# Density across crystals of space group R3: a search for a target value

The target is a density of 8.3 g/cm³, with a tolerance of 0.1 g/cm³. We compute candidates from 9 crystals of space group R3 one after the other, using MS2 in VASP.

The candidates and their known mean atomic mass are:

```
candidate	mean atomic mass (u)
Si5GeSnC5	32.65
CrAlMo4N6	45.57
LaSc2AlO6	35.18
KLiNb2O6	32.78
LiTa2AgO6	57.27
Sc2AlGaO6	28.26
NaLiNb2O6	31.17
Sc2AlInO6	32.77
Hf3Si3N8	52.27
```

Among crystals of space group R3, a higher mean atomic mass mostly goes with a higher density, according to earlier results. We use this to pick the next candidate.

The first candidate is Sc2AlGaO6, and its density comes out as 4.5 g/cm³.

Too low. Next comes Hf3Si3N8, with a higher mean atomic mass of 52.27 u. We obtain 7.6 g/cm³.

Since the result is too low, we go to a higher mean atomic mass: LiTa2AgO6, at 57.27 u, gives 8.3 g/cm³.

This crystal is the one the search looks for, and the search ends after three runs.